Using PET-MAD-S 1.6 in UPET, we searched for the biaxial strain in the (0001) plane at which Si3Ge7 (R3m) has an in-plane stress of 2.3 GPa, within 0.5 GPa. Only -3, -1.5, +1.5 and +3 % are available as settings for the runs.

We started at -1.5 %. This gives -2.6 GPa.

It is known that more stretching needs more tensile stress. The result so far was too low, so the next setting was +1.5 %. This gave 2.3 GPa.

The target was 2.3 GPa, and this result is within the tolerance. The search ended after two runs.